**Crystals of space group F-43m: screening by maximum atomic spin moment**

This section searches 10 crystals of space group F-43m for one whose maximum atomic spin moment is 1.67 μB, within 0.10 μB. Each candidate is calculated separately with PBE in FLEUR. Earlier calculations give the following values of density of states near the Fermi level for the candidates.

```
candidate  DOS within 0.2 eV of the Fermi level (states/eV per atom)
CoNi2Sn                                                          1.5
MnAlNiSn                                                         0.7
TiAlCoMo                                                         1.1
AlCoCuIr                                                         1.1
PrYAl4                                                           2.8
MnInNiSn                                                         0.5
AlCoNiCu                                                         1.3
MnGaNiSn                                                         0.5
CoCu2Au                                                          1.4
GdCdHgPt                                                         0.6
```

Earlier results for crystals of space group F-43m show that a higher density of states near the Fermi level mostly goes with a smaller maximum atomic spin moment. This tendency guided the choice of candidates.

GdCdHgPt is calculated first and gives 6.98 μB. The result lies above the target, so CoNi2Sn, whose density of states near the Fermi level is higher at 1.5 states/eV per atom, is calculated next. It yields 1.07 μB. From the last two results, a linear estimate gives a density of states near the Fermi level of roughly 1.4 states/eV per atom. The nearest remaining candidate, CoCu2Au, has 1.4 states/eV per atom and gives 1.73 μB. Its value lies within the tolerance, and it is thus the crystal sought.